# Screening crystals of space group I4/mmm that contain arsenic for a target volume per atom

I looked for a volume per atom of 17.05 Å³, within 0.20 Å³, among 10 crystals of space group I4/mmm that contain arsenic. Each candidate was calculated in turn, using SevenNet-l3i5 in SevenNet.

For guidance I used the mean atomic mass, which is known for all of them:

| candidate | mean atomic mass (u) |
|---|---|
| BaCo2As2 | 81.0 |
| EuNi2As2 | 83.8 |
| NdPd2As2 | 101.4 |
| BaPd2As2 | 100.0 |
| Ba4As2O | 102.2 |
| CaFe2As2 | 60.3 |
| La2AsO2 | 76.9 |
| Sr2Ti2As2OF2 | 52.8 |
| SrNi2As2 | 71.0 |
| CaCo2As2 | 61.6 |

Among crystals of space group I4/mmm that contain arsenic, a higher mean atomic mass mostly goes with a larger volume per atom. That guides the choice here.

First up was BaPd2As2. The result was 21.94 Å³. The result was above the target. So I went to a lower mean atomic mass and chose EuNi2As2 (83.8 u). That gave 17.13 Å³. That matches 17.05 Å³ within the tolerance. This is the one. It took two runs.